The aim is to find the strain along [0001] under uniaxial stress at which Pt3Pb2TeS (R3m) has a mean nearest-neighbour distance of 2.5550 Å, to within 0.0006 Å. Each trial setting is calculated with PBE using VASP. Runs are available at -1.5, -1, -0.5 and 0 % and at no other settings.

A first calculation at −1.5 % returns 2.5506 Å.

The value obtained so far is too low. Since stretching a crystal usually moves its atoms apart, the next run uses −1 %, which gives 2.5548 Å. The result is close enough to the target of 2.5550 Å, and no further runs are needed.